# Searching crystals of space group P6_3/mmc that contain oxygen for a given band gap

Which of these 9 crystals of space group P6_3/mmc that contain oxygen reaches a band gap of 0.7 eV, within 0.1 eV? We find out by running PW91 in SIESTA on one candidate after another. The table below gives the mean atomic mass of each candidate, which is known beforehand.

| candidate | mean atomic mass (u) |
|---|---|
| InNiO3 | 44 |
| InCoO3 | 44 |
| GaInO3 | 47 |
| NaNbO2 | 37 |
| SiO2 | 20 |
| ScInO3 | 42 |
| SnO2 | 50 |
| GeO2 | 35 |
| InCuO2 | 53 |

For crystals of space group P6_3/mmc that contain oxygen, earlier results suggest a simple rule: a higher mean atomic mass mostly means a smaller band gap. We follow it here.

Starting with GaInO3, we get 1.1 eV.

Too high, so we move to a higher mean atomic mass and try SnO2 (50 u), which gives 0.7 eV.

That matches 0.7 eV within the tolerance, so this crystal is our answer.